Search among crystals that contain gallium for a given band gap

This search looks for a band gap of 1.30 eV, within 0.10 eV, among 9 crystals that contain gallium. Each candidate is calculated in turn, using PBE in CP2K. The structures used here come from an earlier relaxation with PBEsol. Known mean atomic mass of each candidate:

```
candidate     structure  mean atomic mass (u)
Ga2O3               R-3                 37.49
La2Al3Ga3Pt4     P6/mmm                112.35
Ga3AlN4            Amm2                 36.52
ScAlGa2N4         P-42m                 33.43
Y2AlGaNi8          Cmmm                 62.01
AlGaNi6          P4/mmm                 56.11
Al2GaN3              Pm                 27.62
YAl3Ga2N6          P3m1                 32.78
Al3Ga2As3P2         R3m                 50.71
```

Among crystals that contain gallium, a higher mean atomic mass mostly goes with a smaller band gap. Earlier results show this, and the search uses it.

1. The first candidate is AlGaNi6. Its band gap comes out as 0.00 eV.
2. This is too low. So a crystal with a lower mean atomic mass is next: Al2GaN3, with 27.62 u. It gives 3.16 eV.
3. A straight line through the last two results points to a mean atomic mass of about 44.39 u. So Al3Ga2As3P2, with 50.71 u, is next. This gives 1.26 eV.

This crystal meets the target of 1.30 eV. The search ends here.